For WSeS (R3m), we look for the biaxial strain in the (0001) plane that gives a minimum direct gap of 1.92 eV (within 0.02 eV). Calculations with PBE+D3(BJ) in VASP will tell us. Keep in mind that we cannot pick any setting we like. Runs exist for -0.75, 0, +0.75 and +1.5 % and nothing else.

We start at 0 %. The result is 1.82 eV. We are too low, and one point says nothing about the slope. Next we run at +0.75 %, and get 1.72 eV. A linear estimate gives about −0.75 %. We pick −0.75 %, the closest available setting. The run gives 1.93 eV. That meets the tolerance. No further runs are needed.